# Controlling the volume per atom of MgZrB2O6 (R-3) through the biaxial strain in the (0001) plane

Which biaxial strain in the (0001) plane brings the volume per atom of MgZrB2O6 (R-3) to 9.777 Å³, within 0.010 Å³, was established by successive PBEsol calculations with VASP. Only the settings -2.25, -1.5, -0.75 and 0 % can be examined, as the runs are restricted to these values.

The search begins at 0 %, where the value is 9.857 Å³.
Because stretching a crystal usually gives it more volume, a result that is too high points to the side of the range where -0.75 % lies, and the run at that setting gave 9.777 Å³.
This lies within the tolerance, and the search ended there.